The aim is to find which of 12 crystals of three elements has a volume per atom of 10.754 Å³, to within 0.800 Å³. The volume per atom is calculated for one candidate at a time with PBE+D3 in CP2K.

The search is guided by the mean atomic mass, which is already known for all candidates:

| candidate | mean atomic mass (u) |
|---|---|
| GaAlSb2 (P3m1) | 85 |
| AlNO4 (I-4) | 17 |
| ZnGeN2 (Pna2_1) | 42 |
| AlB3N4 (R3m) | 14 |
| Al2SbP (R3m) | 52 |
| AlAuCl4 (R-3m) | 61 |
| Ca2ZnBi2 (Ibam) | 113 |
| NaAgCl2 (R-3m) | 50 |
| Zn4Bi2S (P4/mmm) | 102 |
| GaCuSe2 (I-42d) | 73 |
| MgZnTe2 (P-4m2) | 86 |
| BaCu2S2 (I4/mmm) | 66 |

In earlier work on crystals of three elements, those with a higher mean atomic mass were mostly found to have a larger volume per atom. Candidates are picked with this in mind.

The search starts with Al2SbP, which gives 24.812 Å³. With the value above the target, a candidate with a lower mean atomic mass is needed, and AlB3N4 (14 u) gives 7.017 Å³. A straight line through the two most recent results gives an estimated mean atomic mass of 22 u for the target. AlNO4, whose mean atomic mass of 17 u is the nearest available, gives 11.021 Å³. With this the search is complete after three runs: this is the crystal required.